### The density of states near the Fermi level across crystals of space group P6/mmm and the choice of a candidate

In this protocol the density of states near the Fermi level of 13 crystals of space group P6/mmm is calculated one crystal after the other with PBE in CP2K until one of them reaches 0.303 states/eV per atom within 0.030 states/eV per atom. The crystal structures were taken from an earlier relaxation with PBEsol.

The candidates are listed below together with their mean atomic mass, which is known beforehand.

| candidate | mean atomic mass (u) |
|---|---|
| LaNi5 | 72.1 |
| TaMo2B6 | 48.6 |
| LaTiPb4 | 169.3 |
| TiC2 | 24.0 |
| LaZn5 | 77.6 |
| VB2 | 24.2 |
| Mg2WB6 | 33.0 |
| TaB2 | 67.5 |
| AlCo | 43.0 |
| TiP2 | 36.6 |
| NbB2 | 38.2 |
| LaPt5 | 185.7 |
| LuCo3Ag2 | 94.6 |

In earlier results for crystals of space group P6/mmm, those with a higher mean atomic mass have mostly shown a higher density of states near the Fermi level too, and the selection of candidates relies on this. The search starts with LaTiPb4, whose density of states near the Fermi level is calculated to be 1.335 states/eV per atom. To bring the value down toward the target, a crystal with a lower mean atomic mass is chosen next: TiC2, at 24.0 u, which gives 0.309 states/eV per atom. With this value inside the tolerance, the crystal sought has been found, and the search ends after two runs.